**Finding a crystal with the right longitudinal speed of sound among crystals that contain copper**

Among 12 crystals that contain copper, we are looking for one with a longitudinal speed of sound of 5.291 km/s, within 0.100 km/s. We compute the longitudinal speed of sound for one crystal after another, using SevenNet-l3i5 in SevenNet 0.13.0.

Here is the mean nearest-neighbour distance for each candidate, known from earlier calculations:

| candidate | mean nearest-neighbour distance (Å) |
|---|---|
| Al2CoCu2 (R3m) | 2.53 |
| CoCuAu2Sn4 (P2/m) | 2.66 |
| Ni2CuGe2 (Pmma) | 2.44 |
| AlGaCu2O4 (P2/c) | 1.90 |
| ErYCu2 (Heusler) | 2.99 |
| Zr2CuPt (P4/mmm) | 2.85 |
| CoCu2Pt (R3m) | 2.56 |
| Al4CuAg (P4/mmm) | 2.54 |
| Ba2CuO2F (R-3m) | 2.27 |
| AlCoCu (half-Heusler) | 2.40 |
| CoCu (Cm) | 2.46 |
| ZnCu2GeTe4 (Aem2) | 2.59 |

Among crystals that contain copper, earlier results show that a larger mean nearest-neighbour distance mostly comes with a lower longitudinal speed of sound. This guides which candidate we try next.

Our first choice is CoCu, and we get 5.709 km/s. The result exceeds the target, so a larger mean nearest-neighbour distance is needed. CoCu2Pt has 2.56 Å and gives 4.601 km/s. The linear estimate from the last two results is a mean nearest-neighbour distance of about 2.50 Å. We take Al2CoCu2 (2.53 Å), the closest one left, and get 6.245 km/s. The result exceeds the target. The next choice, Al4CuAg, has a larger mean nearest-neighbour distance of 2.54 Å and gives 5.280 km/s. This is the crystal we were looking for, so the search ends here.